This search covers 10 crystals of space group Pm. The goal is a minimum direct gap of 2.27 eV within 0.09 eV, and we calculate candidates one at a time using r2SCAN in the unnamed plane-wave code.

For each candidate, the volume per atom from earlier calculations is as follows.

| candidate | volume per atom (Å³) |
|---|---|
| HfSi7C8 | 10.999 |
| Ga7BAs8 | 21.423 |
| Mg2ZnCdO4 | 12.835 |
| Ga4SeS3 | 23.714 |
| Ga3SbAs2 | 24.680 |
| ZrSi4GeN8 | 11.759 |
| Al3Ga2InP6 | 21.253 |
| Mg2ZnCdTe4 | 32.815 |
| Si7PbC8 | 11.181 |
| Al5B3N8 | 8.676 |

In earlier results for crystals of space group Pm, the ones whose volume per atom is larger mostly have a minimum direct gap that is smaller, so the volume per atom is a useful guide here. We start with Mg2ZnCdTe4, which gives a minimum direct gap of 2.03 eV. Too low a value calls for a smaller volume per atom. The candidate Ga4SeS3, with 23.714 Å³, is calculated next and gives 2.22 eV. With that, the crystal we were after is found, after two runs.